# Adjusting biaxial strain in the (0001) plane to reach a chosen Fermi velocity in BaAlGe (P-6m2)

Aim of this series: the biaxial strain in the (0001) plane giving BaAlGe (P-6m2) a Fermi velocity of 4.80 ×10⁵ m/s within 0.01 ×10⁵ m/s, found from runs with PBE in GPAW. Runs were possible only at 0, +0.75, +1.5 and +2.25 %.

Run 1 was made at +1.5 % and gave 4.74 ×10⁵ m/s.

Too low. With only one point the direction was not known, so a second run followed at +0.75 %, giving 4.69 ×10⁵ m/s.

From a straight line through the last two points, the target lay at about +2.40 %. At +2.25 %, the nearest available setting, the result was 4.80 ×10⁵ m/s.

That met the target within the tolerance. The search was closed after three runs.